The task is to find the share of Zn replaced by Cd at which the lattice parameter c of Zn3WN4 (Pmn2_1) reaches 5.664 Å, within 0.020 Å. We answer this with PBEsol calculations in VASP 6.6.1. Calculations are limited to this set: 0, 16.7, 66.7, 83.3 and 100 %.

Our starting point is 100 %, with a result of 5.761 Å. The first run used the setting at one end of the range, and its result was already too high. That leaves only the settings on one side, so the next run uses 83.3 %, which gives 5.676 Å. This value is close enough to the target, and we stop after two runs.